We seek, among 8 crystals of four elements, a crystal whose refractive index at 589 nm equals 2.9 to within 0.1. Each candidate is computed in turn with TASK in VASP. All structures had previously been relaxed at the HSE06 level. Previously calculated values of the band gap for all candidates are collected in the table that follows.

```
candidate            band gap (eV)
AlGaTeS2 (Pmm2)                3.3
MgBeGe2P4 (I-4)                1.8
AlGaTeS2 (Imm2)                3.0
Mg4ZnHgAs4 (P3m1)              1.0
LaYAl2O6 (P4/mmm)              4.5
CuBSeS (I2_12_12_1)            2.2
Ti2SnPbO6 (I4mm)               2.0
Ba2TaBiO6 (C2/m)               3.5
```

Guided by earlier results for crystals of four elements, in which a larger band gap mostly accompanies a lower refractive index at 589 nm, the search picks candidates accordingly.

First in line is Mg4ZnHgAs4, with a refractive index at 589 nm of 3.7. A larger band gap is needed, and CuBSeS (2.2 eV) is calculated next, returning 2.9. Since this agrees with the target of 2.9, the search ends with this crystal.